Runs with TASK in VASP determine the biaxial strain in the (100) plane at which Ta2O5 (Pmmn) has a band gap of 3.62 eV, within 0.02 eV. The crystal structures come from an earlier relaxation with a different method, r2SCAN. Only the settings -1.6, 0, +0.8 and +1.6 % are available for this search.

The initial setting is 0 %, and the result is 3.42 eV. This is below the target. One run does not show which way to move, so a second run follows at +0.8 %. It gives 3.53 eV. The last two runs, joined by a straight line, point to about +1.45 %. The search takes +1.6 %, the nearest available, and obtains 3.63 eV. This meets the target of 3.62 eV within the tolerance, so no further run follows.